The share of Ru replaced by Gd at which the lattice parameter a of AlRu (CsCl type) reaches 2.999 Å, within 0.008 Å, was sought by calculations at the HISS level with the unnamed plane-wave code. Runs are available at 0, 6.25, 12.5 and 25 % only.

The search was started at 12.5 %. The result was 3.037 Å.
With the value above the target and only one run available, a second point was required. At 25 %, 3.123 Å was obtained.
The last two results, joined by a straight line, place the target at about 7.0 %. At 6.25 %, the nearest setting available, 2.999 Å was obtained.
This lies within the tolerance, and the search is ended.